Finding the thickness of a film with (11-20) faces that gives Y2O3 (P-3m1) a chosen electron affinity

We want the thickness of a film with (11-20) faces at which Y2O3 (P-3m1) has an electron affinity of 1.864 eV, within 0.001 eV. To find it, runs are made with LDA in CP2K. The crystal structures had been relaxed beforehand with another method, PBE. Only the settings 5.5, 7.3, 9.2 and 11 Å are available for calculation.

The first run, at 7.3 Å, gives 1.984 eV.

Too high, then. Since one run alone does not indicate the direction, we make a second at 5.5 Å and obtain 2.058 eV.

The direction was wrong, so we try 9.2 Å, on the opposite side. The result is 1.866 eV.

That was a move in the right direction, though not a large enough one. Going further, to 11 Å, gives 1.864 eV.

The value lies inside the tolerance, so the search finishes with four runs.